Biaxial strain in the (001) plane and the strain normal to the plane of HfO2 (P2_1/c)

Calculations with PBE in VASP 6.6.1 show at which biaxial strain in the (001) plane the strain normal to the plane of HfO2 (P2_1/c) comes to 0.94 %, within 0.20 %. Only the settings -2, -1, +1 and +2 % are available for runs.

At +2 %, the first run yields −1.65 %. The current result is too low. Because a crystal that is stretched in a plane usually gets thinner across it, the search turned to +1 %, which gave −0.87 %.

A straight line through the last two runs reaches the target at about −1.3 %. The nearest available setting is −1 %. It gives 0.93 %. The target of 0.94 % is reached at −1 %, with 0.93 %.